# Screening crystals of space group Fm-3m for a crystal with a given density

To find a crystal among 10 crystals of space group Fm-3m whose density is 4.732 g/cm³, within 0.300 g/cm³, we run PBEsol calculations in VASP 6.6.1 for one candidate at a time. The candidates and their known mean atomic mass are these:

| candidate | mean atomic mass (u) |
|---|---|
| Ti3B | 38.6 |
| RbBa3 | 124.4 |
| Cs2InAgBr6 | 96.8 |
| Ru3Si | 82.8 |
| Ba3Sr | 124.9 |
| NiGe3 | 69.1 |
| NiSn3 | 103.7 |
| RbK2YF6 | 36.7 |
| Ca3Mg | 36.1 |
| Ta3Re | 182.3 |

Earlier results help here. Among crystals of space group Fm-3m, those whose mean atomic mass is higher mostly have a density that is higher, and this guides the choice. We begin with NiGe3, which gives 7.332 g/cm³. Since the result is too high, we move to Ti3B, whose mean atomic mass of 38.6 u is lower. Its result is 4.938 g/cm³. This is the crystal we wanted, and the search ended after two runs.